Calculations with PBEsol in VASP determine the biaxial strain in the (001) plane at which the strain normal to the plane of Au2PbP2 (Cmcm) comes to -0.61 %, within 0.08 %. The available settings are limited to -1.5, -0.75, +0.75 and +1.5 %.

Starting at +1.5 % gives a value of -0.82 %.

So far the value was too low. The next setting, +0.75 %, lies on the side indicated by the fact that a crystal that is stretched in a plane usually gets thinner across it. Its result was -0.43 %. Settings +0.75 % and +1.5 % are next to each other and their results enclose the target of -0.61 %. Neither is close enough. The closer of the two is +0.75 %, at -0.43 %. On a straight line between them, the target lies near +1.10 %.